Selecting from crystals that contain cobalt by density

We search 14 crystals that contain cobalt for a density of 11.961 g/cm³ within 0.300 g/cm³, calculating each candidate separately with PBE in the unnamed plane-wave code.

The table below lists the mean atomic mass of each candidate, which is already known.

| candidate | mean atomic mass (u) |
|---|---|
| Al2CoCu (Heusler) | 44.11 |
| Al4CoRu (I4/mmm) | 44.66 |
| CoNiPt2Si4 (Pm) | 77.52 |
| Co2NiRh (Pmm2) | 69.87 |
| Mn2Fe2CoNiPt2 (C2/m) | 91.17 |
| Co3RuSi8 (C2/m) | 41.88 |
| Li2TiCoO4 (P-1) | 23.08 |
| Co3NiSi8 (Pm-3m) | 38.35 |
| MnCoNi3Pt3 (P-4m2) | 109.40 |
| In4Co5NiAgPd (Pmm2) | 85.58 |
| TiCo (P4/nmm) | 53.40 |
| TaNbCoRu5 (Immm) | 104.77 |
| Co3NiO6 (R3) | 33.15 |
| Al2CoRu (P4/mmm) | 53.49 |

This trend holds for crystals that contain cobalt in earlier results: as the mean atomic mass gets higher, the density mostly gets higher. It guides which candidate comes next.

We start with Mn2Fe2CoNiPt2, whose density comes out as 11.454 g/cm³.

To raise the value, the next candidate is TaNbCoRu5, with a higher mean atomic mass of 104.77 u. It gives 12.097 g/cm³.

With this result inside the tolerance, the search is complete.